## Finding a crystal with the wanted minimum direct gap among crystals that contain gallium

The question: which of 10 crystals that contain gallium has a minimum direct gap of 0.764 eV, within 0.090 eV? We calculate the minimum direct gap with PBE in VASP, one candidate at a time. We start from known values. Earlier calculations give the following volumes per atom:

```json
[
  {"candidate": "GaInO3 (R3c)", "volume per atom (Å³)": 11.5},
  {"candidate": "AlGa3P4 (Cm)", "volume per atom (Å³)": 20.9},
  {"candidate": "Sc4AlGa3N8 (P-4)", "volume per atom (Å³)": 13.0},
  {"candidate": "Al2Ga6P7N (Pm)", "volume per atom (Å³)": 19.5},
  {"candidate": "AlGaF6 (R-3)", "volume per atom (Å³)": 12.0},
  {"candidate": "ScAl3Ga2N6 (P3m1)", "volume per atom (Å³)": 11.7},
  {"candidate": "Y2GaInN4 (P-42m)", "volume per atom (Å³)": 16.0},
  {"candidate": "Ga5As4P (I-4m2)", "volume per atom (Å³)": 23.1},
  {"candidate": "LaYGa2O6 (P-3m1)", "volume per atom (Å³)": 13.6},
  {"candidate": "GaN (P6_3/mmc)", "volume per atom (Å³)": 11.7}
]
```

The choice is guided by earlier results for crystals that contain gallium, in which those with a larger volume per atom mostly have a smaller minimum direct gap.

1. First up is GaN, with a minimum direct gap of 1.151 eV.
2. That is too high, so next we take a crystal with a larger volume per atom: Sc4AlGa3N8, whose volume per atom is 13.0 Å³. It gives 2.671 eV.
3. Sc4AlGa3N8 does not follow the rule of thumb, as its result lies further from the target. So the volume per atom alone does not settle it, and we continue. Since the result is above the target, we pick Al2Ga6P7N, with a larger volume per atom of 19.5 Å³. Result: 0.749 eV.

This crystal meets the target, and we stop after three runs.